At which pressure does the mean nearest-neighbour distance of AlInO3 (cubic perovskite) reach 1.9700 Å, within 0.0010 Å? We answer this with PBEsol calculations in GPAW. Runs are possible only at 0, 2, 4, 6 and 8 GPa, so the answer is limited to these settings.

The search begins at 6 GPa, which gives 1.9762 Å.

Setting 8 GPa is tried next and gives 1.9703 Å. The choice follows from the last result being too high, since pressure usually brings the atoms closer together.

That meets the target of 1.9700 Å within the tolerance. The search ends after two runs.